## Search of crystals of space group R-3 for a set value of bulk modulus

Calculations with SevenNet-l3i5 in SevenNet are used to find, among 12 crystals of space group R-3, one whose bulk modulus is 152.1 GPa within 3.0 GPa. Candidates are taken one at a time.

The following table lists the volume per atom of the candidates, drawn from calculations carried out earlier.

| candidate | volume per atom (Å³) |
|---|---|
| Sc3GaO6 | 11.999 |
| La2ScAlO6 | 12.340 |
| La2HfPbO6 | 16.691 |
| Sr2LaTaO6 | 15.588 |
| La2ZrPbO6 | 16.969 |
| Li2TaNbSe6 | 21.939 |
| Y2ScAlO6 | 11.684 |
| Lu2ScAlO6 | 11.506 |
| La2YAlO6 | 13.362 |
| La2TiPbO6 | 15.456 |
| Zr3Hf3AlPb | 21.519 |
| MgRuO3 | 10.819 |

Previous work on crystals of space group R-3 shows that a larger volume per atom usually goes with a lower bulk modulus. Within crystals of space group R-3, this serves as a guide when choosing which candidate to calculate.

The first calculation, for Li2TaNbSe6, yields 47.8 GPa.

The value is too low. A crystal with a smaller volume per atom is taken next, MgRuO3 (10.819 Å³), and gives 153.6 GPa.

The crystal sought has therefore been found, after two runs.